**Searching among crystals of space group Imma for a chosen formation energy**

The aim is to find which of 10 crystals of space group Imma has a formation energy of -1.73 eV/atom, within 0.07 eV/atom. The formation energy is calculated with PBE+U in VASP 6.6.1, one candidate at a time. For each candidate, the volume per atom has been computed before. The following table lists these values.

```
candidate,volume per atom (Å³)
K2MnAlF7,14.86
CrAgSnO4,13.18
Co2NiO4,9.90
VInAg2F7,15.55
KFePdF5,16.03
Ba2InCoO5,16.08
LiCrRhO4,10.87
KMgVF6,15.81
KMgNiF6,14.88
BaMn2AgF7,16.17
```

Among crystals of space group Imma, a larger volume per atom has mostly gone together with a lower formation energy in earlier results, and the search uses this as a guide. We begin with BaMn2AgF7, for which the calculation gives -2.98 eV/atom. The value is below the target. The next candidate therefore has a smaller volume per atom: CrAgSnO4, at 13.18 Å³, gives -1.75 eV/atom. This crystal is therefore the one that was looked for, and the search ends here.